**Matching a target minimum direct gap among crystals that contain antimony**

The question is which of the 11 crystals that contain antimony reaches a minimum direct gap of 0.959 eV within 0.050 eV. Each candidate gets its own calculation with revPBE+D3(BJ) in Quantum ESPRESSO 7.5. The geometries come from an earlier relaxation with PBE. Known beforehand is the mean atomic mass of every candidate:

```
candidate           mean atomic mass (u)
GaBSbAs (R3m)                       69.3
GaSbO4 (P3_121)                     42.6
NaMgSb (P4/nmm)                     56.4
MgSb2O6 (P4_2/mnm)                  40.4
NaSbSeS (R3m)                       63.9
GaAlSb2 (R3m)                       85.1
Li2AgSb (Cmcm)                      60.9
GaAlSb2 (P-4m2)                     85.1
KMgSb (P4/nmm)                      61.7
HgSb4 (P2_1/c)                     137.5
AlSb (wurtzite)                     74.4
```

For crystals that contain antimony, earlier results link mean atomic mass and minimum direct gap. A higher mean atomic mass usually comes with a smaller minimum direct gap. The next candidate is chosen on this basis. The search starts with KMgSb, whose minimum direct gap is 1.402 eV. Since this exceeds the target, the search moves to a higher mean atomic mass. GaAlSb2 (P-4m2) has 85.1 u and gives 0.429 eV. A straight line through the last two results reaches the target at a mean atomic mass near 72.4 u. The closest candidate still left is AlSb (74.4 u), which gives 0.960 eV. This crystal meets the target of 0.959 eV. The search stops here.